Identifying which of the crystals that contain germanium meets a set Debye temperature

This search looked for a crystal among 9 crystals that contain germanium whose Debye temperature was 405.4 K to within 10.0 K. Each candidate was calculated separately with PET-MAD-S 1.6 in UPET. Earlier calculations had already given volume per atom for every candidate. These values are listed below.

```
candidate      structure  volume per atom (Å³)
PtGe4Te3Se2           Cm                23.980
Si3Ge2PbC2          Cmm2                17.012
Cd4Ge3SnAs8           C2                26.033
TiRuGe            P4/nmm                16.146
NbGe2             I4/mmm                16.212
HfTiSiGe              Pm                16.488
Ge5SnN8             R-3m                10.463
SiGe6Sn5            P31m                27.529
Ge8Sn4Te8SeS3       P3m1                27.647
```

Among crystals that contain germanium, a larger volume per atom had mostly gone with a lower Debye temperature in earlier results, and the choice was guided by this.

The first calculation, for NbGe2, gave 520.8 K.

The result was above the target, so the next candidate had a larger volume per atom. This was Si3Ge2PbC2 (17.012 Å³), which gave 379.9 K.

To bring the value up toward the target, HfTiSiGe was taken next for its smaller volume per atom of 16.488 Å³. The result was 405.4 K.

This crystal was within the tolerance of the target, and the search ended after three runs.